Our question concerns ZrHfPb2O6 (R3m): for which strain along [0001] under uniaxial stress is its effective hole mass equal to 0.83 mₑ, within a tolerance of 0.01 mₑ? We answer it by calculation, using Quantum ESPRESSO with WC. Before these calculations were made, the structures were relaxed with r2SCAN. The calculations can be carried out only at the following settings: -0.8, 0, +0.8 and +1.6 %.

To begin with, we try 0 %, and the result is 0.86 mₑ. We are above the target, and from one result we cannot yet tell the direction. We therefore calculate at +1.6 % as well, with the result 0.93 mₑ.

A straight line through the last two results reaches the target at about −0.69 %. The nearest available setting is −0.8 %, which gives 0.83 mₑ. The result meets the target of 0.83 mₑ within the tolerance, and no further runs are needed.